Which of 10 crystals that contain selenium has a band gap of 0.39 eV, within 0.09 eV? The band gap is calculated for one candidate at a time, with r2SCAN+SOC in the unnamed plane-wave code. Relaxation of the crystal structures had been carried out with HSE06 in advance.

The mean atomic mass of each candidate is already known and is listed below.

| candidate | mean atomic mass (u) |
|---|---|
| La2SeNF (C2/m) | 77.96 |
| Zn4CdTeSe4 (R3m) | 81.74 |
| ScInSe2 (R3m) | 79.43 |
| InCdAgSe3 (Cm) | 95.34 |
| ZnGaAgSe3 (Cm) | 79.98 |
| Li2SeC2SN2 (P1) | 22.12 |
| Zn3Hg2Se5 (Imm2) | 99.22 |
| Zn4BeTe2Se3 (Imm2) | 76.26 |
| Mg2Zn3TeSe4 (R3m) | 68.82 |
| InHgPSe (R3m) | 106.34 |

A trend known from earlier results for crystals that contain selenium was used: a higher mean atomic mass mostly goes with a smaller band gap.

1. The search begins with Zn4BeTe2Se3, which gives 1.53 eV.
2. The last value lies above the target. Moving to a higher mean atomic mass, Zn3Hg2Se5 (99.22 u) is calculated, and 0.51 eV is obtained.
3. A straight line through the last two results puts the target at a mean atomic mass of about 101.92 u. Of the remaining candidates, InHgPSe comes closest with 106.34 u, and it gives 0.15 eV.

Outcome of the search: no match found. The interval from 99.22 u to 106.34 u in mean atomic mass was pointed to by the data and by the selection rule, and no untried candidate is located there. The closest value, 0.51 eV, belongs to Zn3Hg2Se5.